**Matching a target electron affinity within a set of films that contain zirconium**

The search covers 9 films that contain zirconium. Target: an electron affinity of 4.1 eV, within 0.1 eV. Each run is one r2SCAN calculation in the unnamed plane-wave code for one candidate. Here is the band gap for each candidate, taken from earlier calculations.

| candidate | crystal structure | film | band gap (eV) |
|---|---|---|---|
| ZrGe2O6(10-11) | – | 12 Å, O at the surface | 3.75 |
| Zr5Ti5Se2O18(100) | – | 10 Å, Se at the surface | 2.47 |
| BaZrO3(100) | I4/mcm | 11.9 Å | 4.04 |
| SrZrO2(11-20) | R3m | 5.4 Å | 0.19 |
| ZrHf3O8(100) | Cmmm | 10.3 Å | 3.06 |
| Sr2ZrTiO6(100) | I4/m | 5.6 Å | 4.05 |
| SrZrTiPbO6(100) | I-4 | 5.7 Å | 3.69 |
| Zr2Ge4SO11(10-11) | – | 12 Å, S at the surface | 2.93 |
| ZrTiO4(100) | Pmma | 5.8 Å | 2.65 |

In films that contain zirconium, band gap and electron affinity mostly move in opposite directions: a larger band gap goes with a smaller electron affinity. Earlier results show this, and we use it here.

First candidate: Zr2Ge4SO11(10-11). Result: 3.8 eV. Since the result is too low, we choose a crystal with a smaller band gap. This is ZrTiO4(100), at 2.65 eV. Its result is 4.1 eV. That matches the target. The search stops here.